To find the biaxial strain in the (111) plane that gives MgZnAl4O8 (F-43m) a density of 4.023 g/cm³ (within 0.010 g/cm³), I ran a series of PBE calculations in VASP 6.6.1. Runs can be set up at -2, -1, 0, +1 and +2 %, but not at any setting other than these.

Starting at 0 %, the calculation gives 3.963 g/cm³.
Here it helps to recall that stretching a crystal usually lowers its density. The value is currently too low, so the next run uses -2 % and gives 4.084 g/cm³.
Drawing a straight line through the last two points puts the target near -1.0 %. I used -1 %, the closest available setting, and got 4.023 g/cm³.
So -1 % does the job, giving 4.023 g/cm³. That took three runs altogether.

To keep track, this table collects each run mentioned above in chronological order.

| strain (%) | density (g/cm³) |
|---|---|
| 0 | 3.963 |
| -2 | 4.084 |
| -1 | 4.023 |